I ask at which biaxial strain in the (001) plane the band gap of Al2InN3 (Cc) reaches 3.41 eV, within 0.01 eV, and answer this with HSE06@PBE calculations in GPAW 26.7.0. For the crystal structures, I relied on a prior relaxation performed with PBEsol. I could only run calculations at -2.25, -1.5, -0.75 and 0 %, so the answer is restricted to these settings.

I begin at 0 %, where I find 3.22 eV.

My first result, obtained at one limit of the settings, was below the target. With only one direction left to explore, I ran -1.5 % next and obtained 3.41 eV. With 3.41 eV at -1.5 %, the target of 3.41 eV is reached after two runs.